The target is a mean nearest-neighbour distance of 2.3445 Å for Co7SiGe (P3m1), with a tolerance of 0.0010 Å. Runs with PET-OMat-S in UPET 0.3.1 are made at different values of the pressure until it is met. No settings other than 0, 3, 6 and 9 GPa can be run.

The initial run is made at 0 GPa and gives 2.3654 Å. The value so far is too high. It is known that pressure usually brings the atoms closer together. The next run therefore uses 6 GPa, which gives 2.3451 Å. With this value the target is reached within the tolerance. The search is complete.